Task: find which of 13 crystals of space group Pnnm has a formation energy of -0.60 eV/atom, within 0.08 eV/atom. Formation energy is calculated one candidate at a time with PBE+U in VASP 6.6.1.

Earlier calculations give the volume per atom for each candidate:

| candidate | volume per atom (Å³) |
|---|---|
| Li4MnB2O6 | 9.6 |
| Na4Al2CoO6 | 15.2 |
| MnCo2B2O6 | 10.0 |
| Mn3B2O6 | 10.8 |
| K3VB2O6 | 13.3 |
| EuW4Si2 | 18.8 |
| Sr2GdAu8Sn3 | 23.6 |
| NaCoS2O8 | 13.2 |
| CaGd2Au7Si4 | 19.4 |
| Na2CrCuF6 | 14.0 |
| CoHg2F6 | 15.6 |
| LiVCu2O3 | 12.0 |
| Cs2Ni6O7 | 13.8 |

For crystals of space group Pnnm, earlier results link a larger volume per atom to a higher formation energy in most cases. This trend guides which candidate comes next. First run: MnCo2B2O6, giving -2.12 eV/atom. To raise the value, CoHg2F6 (volume per atom 15.6 Å³, so larger) is tried: -1.90 eV/atom. The value is too low. Sr2GdAu8Sn3, whose volume per atom is larger at 23.6 Å³, gives -0.54 eV/atom. With this result inside the tolerance, this crystal is the answer. The search ends.